Runs with SevenNet-0 in SevenNet were used to locate the pressure at which the mean nearest-neighbour distance of Hf2Ge (I4/mcm) equals 2.7577 Å to within 0.0020 Å. Only 0, 3, 6 and 9 GPa are available as settings for the runs.

The first run is at 0 GPa and gives 2.7755 Å. So far the value is too high. The next setting follows from the fact that pressure usually brings the atoms closer together, which points to 6 GPa. Its result is 2.7421 Å. Drawing a straight line through the last two results gives roughly 3.2 GPa. The next run is at 3 GPa, the nearest available setting, and gives 2.7579 Å. With this result inside the tolerance, the search is complete after three runs.